Calculations with PBEsol in Quantum ESPRESSO 7.5 are used to identify which of 11 films with (11-20) faces has an electron affinity of 2.2 eV, to within 0.1 eV. They are done one candidate at a time. For each candidate, the band gap has already been calculated. These values are collected in the following table.

```
candidate           crystal structure                    film  band gap (eV)
LiBr(11-20)                         –  8 Å, Br at the surface            5.0
B2PN(11-20)                      P3m1                   8.6 Å            0.7
La2MgTiO6(11-20)                  R-3                   5.6 Å            3.5
AlIn2SbAs2(11-20)                P3m1                   6.5 Å            0.4
Zn2Cd3Se2S3(11-20)                R3m                   8.1 Å            1.7
GaN(11-20)                       R-3m                   9.4 Å            0.6
MgTe(11-20)                  wurtzite                   6.8 Å            2.7
MgSe(11-20)                  wurtzite                   6.3 Å            2.8
CdSe(11-20)                  wurtzite                   4.3 Å            2.1
In5As4P(11-20)                    R3m                   4.3 Å            1.5
Ca2SbCl(11-20)                   P3m1                   9.2 Å            1.3
```

The choice is guided by earlier results for films with (11-20) faces, which show that those with a larger band gap mostly have a smaller electron affinity.

The search opens with B2PN(11-20). Its electron affinity is 4.0 eV. Since the value lies above the target, La2MgTiO6(11-20) follows, with its larger band gap of 3.5 eV. It yields 2.4 eV. This is too high, so a crystal with a larger band gap is chosen next: LiBr(11-20), with a band gap of 5.0 eV. It gives 2.2 eV. This agrees with the target of 2.2 eV within the tolerance, which identifies the crystal sought after three runs.